Which of 14 crystals of space group Imm2 has a band gap of 0.830 eV, within 0.100 eV? The band gap was calculated with HSE06@PBE in GPAW 26.7.0, one candidate at a time. Be aware that the structures were not relaxed with the same method. The relaxation was done earlier with r2SCAN.

Below are the candidates with their mean atomic mass, a property known in advance.

| candidate | mean atomic mass (u) |
|---|---|
| Al4GaP5 | 33.3 |
| Cd3SeS2 | 80.1 |
| Zn3Se2S | 64.4 |
| Mg2CdWO6 | 44.1 |
| Ga5P4N | 48.7 |
| Na2Bi2SO3 | 68.0 |
| Al2InP3 | 43.6 |
| Ta3N5 | 76.6 |
| CsRbPdBr5F | 82.6 |
| AlIn2Sb3 | 103.7 |
| SiGe2SnO8 | 35.0 |
| Al3Sb2As | 66.6 |
| ZrHfPb2O6 | 78.0 |
| CsRbAl2As2O7 | 41.1 |

The choice is guided by earlier results for crystals of space group Imm2. In these, crystals with a higher mean atomic mass mostly have a smaller band gap.

The search begins with Cd3SeS2, which gives 1.688 eV. Too high, so we looked for a higher mean atomic mass. The choice is AlIn2Sb3, whose mean atomic mass is 103.7 u, and the result is 0.778 eV. At 0.778 eV, the AlIn2Sb3 result meets the target, and two runs were needed in all.